### Looking for a crystal with a chosen band gap among crystals that contain nitrogen

In this part I wanted to find out which of 9 crystals that contain nitrogen has a band gap of 4.917 eV, within 0.100 eV. I calculated the band gap for one candidate at a time with rVV10 in the unnamed code. Earlier calculations give the mean nearest-neighbour distance for every candidate. I list them below.

```
candidate        structure  mean nearest-neighbour distance (Å)
H4CN2O                Pnma                                 1.09
B4SbN3                C2/m                                 1.56
Ga2B4AsN5               Cm                                 1.58
YPbI2N               P-6m2                                 2.83
AlB2N3                C2/m                                 1.50
AlN            zinc blende                                 1.91
ZnH10C10Br4N2       P2_1/c                                 1.35
H2C9S2Br2N2            P-1                                 1.40
GaInSbN                R3m                                 2.26
```

Since earlier results for crystals that contain nitrogen show that a larger mean nearest-neighbour distance mostly means a smaller band gap, I used the mean nearest-neighbour distance to decide where to look next. My first calculation was for AlN, with a result of 3.461 eV. Because the result was too low, I looked for a smaller mean nearest-neighbour distance and chose AlB2N3 at 1.50 Å. I got 2.751 eV. The result for AlB2N3 moved away from the target, against the rule of thumb, so the mean nearest-neighbour distance is clearly not all that matters. I continued the search anyway. Since the result was below the target, I moved to a smaller mean nearest-neighbour distance and tried H4CN2O (1.09 Å), which gave 4.892 eV. So this is the crystal I was searching for, and I stopped at this point.